## VFeC (P3m1): finding the pressure that gives the wanted lattice parameter c

I want to know at which pressure the lattice parameter c of VFeC (P3m1) reaches 4.122 Å, within 0.003 Å. I answer this with PBEsol calculations in VASP. The available runs cover 0, 2, 4 and 8 GPa and nothing in between.

My first calculation is at 0 GPa. It gives 4.151 Å. With the value too high, I used what is known from physics: pressure usually shortens the lattice parameters. That pointed me to 2 GPa, and the run gave 4.137 Å.

A linear estimate gives about 4.1 GPa. The nearest available setting is 4 GPa, and there the value is 4.124 Å. This result meets the target within the tolerance, and three runs were enough.